### Search over share of Bi replaced by Sb for a target density in ZrCoBi (half-Heusler)

At which share of Bi replaced by Sb does the density of ZrCoBi (half-Heusler) come to 10.3 g/cm³, within 0.1 g/cm³? This is determined by calculations with PBEsol in VASP. No settings other than 0, 25, 50, 75 and 100 % can be run.

At 25 %, the first calculation yields 9.8 g/cm³. The value falls short of the target. To establish which way to go, a run at 50 % follows. It gives 9.3 g/cm³.

Since the last step increased the deviation, the search switches to 0 %, which yields 10.3 g/cm³. That meets the target of 10.3 g/cm³ within the set tolerance, so no further runs are needed.